Using VASP 6.6.1 with PBE, runs for Co2Ir (P3m1) at different values of strain along [1-100] under uniaxial stress are made until the density comes within 0.006 g/cm³ of 13.872 g/cm³. We can run at -1, -0.5, 0, +0.5 and +1 %, with nothing in between.

At 0 %, the first calculation returns 13.843 g/cm³. Because stretching a crystal usually lowers its density, a value that is too low means stepping toward -1 %. Result: 13.908 g/cm³.

The target should fall at about -0.45 %, going by a straight line through the last two runs. -0.5 % is the nearest available choice and gives 13.875 g/cm³. This meets the tolerance. Search finished.